Among 10 crystals of two elements, we seek one whose minimum direct gap is 1.8 eV within 0.2 eV, calculating candidates one by one with LDA in Elk. The calculations rest on structures relaxed earlier with r2SCAN. Each candidate comes with a known mean atomic mass, listed here.

```
candidate    structure  mean atomic mass (u)
BP            wurtzite                 20.89
CdTe          wurtzite                120.00
CaCl2             Pnnm                 36.99
SrCl2             Pnnm                 52.84
ZrS2          P4_2/nmc                 51.78
HfC        zinc blende                 95.25
AgBr       zinc blende                 93.89
SiGe             P-6m2                 50.36
AgCl         rock salt                 71.66
CaF2          fluorite                 26.02
```

The choice is guided by earlier results for crystals of two elements: in these, a higher mean atomic mass mostly comes with a smaller minimum direct gap. The search opens with SrCl2, at 5.0 eV. The next candidate, HfC, has a higher mean atomic mass of 95.25 u, chosen because the last result was too high. Its result is 0.2 eV. Joining the last two points by a straight line gives about 81.11 u as the mean atomic mass for the target. Among those left, AgCl at 71.66 u is nearest, with a result of 2.8 eV. With the result above the target, the search moves to a higher mean atomic mass and takes AgBr (93.89 u), which gives 0.8 eV. After four runs, the search stops short of its aim. The accumulated results and the guiding rule place the mean atomic mass of the wanted crystal between 71.66 u and 93.89 u. None of the remaining candidates lies in that interval, and the nearest value obtained was 2.8 eV, for AgCl.